One candidate at a time, PBEsol calculations in GPAW 26.7.0 are used to find which of 12 crystals of space group Immm that contain silicon reaches a density of states near the Fermi level of 0.20 states/eV per atom, to within 0.01 states/eV per atom.

Values of mean nearest-neighbour distance for the candidates are known from earlier calculations and are given in the following table.

```
candidate  mean nearest-neighbour distance (Å)
CoNi2Si6                                 2.308
Ni2RuSi6                                 2.348
Al3Si2                                   2.640
Y2AlSi2                                  2.665
Ni2IrSi6                                 2.346
CoPd2Si6                                 2.350
VW2Si6                                   2.569
Ba3Al2Si2                                2.938
Co2RuSi6                                 2.325
CoRu2Si6                                 2.305
TiVSi2                                   2.522
Co2PdSi6                                 2.328
```

Earlier results for crystals of space group Immm that contain silicon show that those with a larger mean nearest-neighbour distance mostly have a higher density of states near the Fermi level. This trend, which holds for crystals of space group Immm that contain silicon, was used to guide the choice.

The search begins with CoNi2Si6, which gives 0.15 states/eV per atom. Since the result is too low, CoPd2Si6 follows, its mean nearest-neighbour distance being larger at 2.350 Å. It gives 0.20 states/eV per atom. The crystal sought is therefore this one. No further candidates were examined.